Among 8 crystals of two elements, is there one whose minimum direct gap comes to 1.02 eV, within 0.20 eV? The minimum direct gap of each candidate is worked out in turn, using LDA+SOC in Elk 10.4.9. Before any of these values were calculated, the structures were relaxed using PBE.

Each candidate comes with a known mean atomic mass, listed here:

| candidate | structure | mean atomic mass (u) |
|---|---|---|
| GaN | zinc blende | 42 |
| AlN | zinc blende | 20 |
| PbTe | rock salt | 167 |
| SiGe | zinc blende | 50 |
| TiGe | zinc blende | 60 |
| GeTe | rock salt | 100 |
| BN | zinc blende | 12 |
| ScN | zinc blende | 29 |

The choice is guided by what earlier results show for crystals of two elements: those with a higher mean atomic mass mostly have a smaller minimum direct gap.

For AlN, the first crystal calculated, the minimum direct gap is 4.01 eV.

That is too high, so the next candidate should have a higher mean atomic mass: TiGe, with 60 u. It gives 0.17 eV.

From the last two results, the linear estimate is a mean atomic mass of about 51 u. SiGe comes nearest among those not yet tried, with 50 u, and gives 1.11 eV.

This is the crystal being sought, so the search ends here.